**Looking through crystals that contain oxygen for the right minimum direct gap**

This search goes through 12 crystals that contain oxygen looking for a minimum direct gap of 3.6 eV, within 0.1 eV. We run r2SCAN+D3(BJ) in VASP on one candidate at a time. The crystal structures were relaxed beforehand with PBE+D3(BJ).

Each candidate's mean atomic mass is known in advance, and the list is below.

| candidate | mean atomic mass (u) |
|---|---|
| AlGaO3 (R3m) | 28.9 |
| Sr3Ga2Cl2O5 (I4/mmm) | 46.1 |
| CdSn3O4 (P4mm) | 66.6 |
| SnPbO2 (P4/nmm) | 89.5 |
| As5P3O12 (P1) | 33.0 |
| MgCdSn2O4 (Pm) | 54.8 |
| GaAgH4O4 (P2/m) | 24.6 |
| MgSn3O4 (P4mm) | 55.6 |
| CdSnO2 (Cm) | 65.8 |
| AlHO2 (Pmn2_1) | 15.0 |
| MgSn2O3 (Cmc2_1) | 51.6 |
| Na2SnH6O6 (R-3) | 17.8 |

Previous calculations on crystals that contain oxygen show a pattern: where the mean atomic mass is higher, the minimum direct gap is mostly smaller. This steers our choice. Starting with CdSnO2, we get a minimum direct gap of 1.3 eV. The value is too low, so we went for As5P3O12, which has a lower mean atomic mass of 33.0 u. It gives 3.6 eV. That matches the target of 3.6 eV, so this crystal is our answer and the search is done.